**Matching a specified linear thermal expansion coefficient at 300 K among crystals that contain yttrium**

The question is which of 13 crystals that contain yttrium has a linear thermal expansion coefficient at 300 K equal to 16.9 ×10⁻⁶/K to within 0.5 ×10⁻⁶/K. Candidates are calculated one after another with PBEsol, using Quantum ESPRESSO. Table: bulk modulus of each candidate, taken from earlier calculations.

```
candidate  structure  bulk modulus (GPa)
YP         rock salt               91.71
KYSe2           R-3m               38.92
LaY           P4/mmm               34.14
YTlSe2          R-3m               45.20
RbYO2           R-3m               87.38
NaYO2           R-3m               88.39
YIn2Cu3O6       C2/m              131.59
YZrB4           Pmmm              208.25
YRu2Si2       I4/mmm              164.08
Y4CuIr3        Im-3m              127.11
YMg        CsCl type               43.33
YScSb2        P4/mmm               67.99
KYO2            R-3m               88.82
```

For crystals that contain yttrium, earlier results indicate that bulk modulus and linear thermal expansion coefficient at 300 K mostly move in opposite directions: a higher bulk modulus goes with a smaller linear thermal expansion coefficient at 300 K. This relation is used to select candidates. The search begins with NaYO2, which gives 14.6 ×10⁻⁶/K. Below target. Selecting a lower bulk modulus: YTlSe2, bulk modulus 45.20 GPa, result 17.2 ×10⁻⁶/K. The result agrees with the target of 16.9 ×10⁻⁶/K within the tolerance. This crystal is therefore the one sought, found after two runs.